### Screening crystals that contain indium by their elastic constant C33

Here we search 11 crystals that contain indium for one with an elastic constant C33 of 306 GPa, accepting a deviation of 20 GPa. The calculations, made one candidate at a time, use SevenNet-l3i5+D3(BJ) in SevenNet.

Earlier calculations have already given the mean nearest-neighbour distance of every candidate. These values are collected in the following table.

```
candidate          mean nearest-neighbour distance (Å)
Ga3InS4 (P3m1)                                    2.39
Ga2InCuO4 (P-6m2)                                 1.99
GaInS3 (R3c)                                      2.41
GaInN2 (P3m1)                                     2.00
In2TeSe (P6_3mc)                                  2.76
ScGaIn2O6 (R3)                                    2.04
ScInO3 (R3m)                                      2.09
AlInCu2O4 (P-3m1)                                 1.90
GaInS3 (R32)                                      2.48
GaInCu2O4 (P-6m2)                                 1.91
GaInP2 (P3m1)                                     2.41
```

To choose among the candidates, we can draw on earlier results for crystals that contain indium. In these, crystals with a larger mean nearest-neighbour distance mostly have a lower elastic constant C33.

Our starting candidate is AlInCu2O4, whose elastic constant C33 is found to be 472 GPa. Because this is too high, the next run is for ScGaIn2O6, a crystal with a larger mean nearest-neighbour distance (2.04 Å). It yields 229 GPa. From a straight line through the last two results we estimate a mean nearest-neighbour distance of about 2.00 Å. The best match among the remaining crystals is GaInN2 (2.00 Å), for which we find 281 GPa. The result lies below the target. We therefore turn to Ga2InCuO4, which has a smaller mean nearest-neighbour distance of 1.99 Å, and obtain 413 GPa. After four runs, the search can be brought to a close. The results so far, read together with the guiding rule, place the mean nearest-neighbour distance of the wanted crystal between 1.99 Å and 2.00 Å. None of the candidates not yet tried lies in this interval. The nearest value obtained was that of GaInN2, at 281 GPa.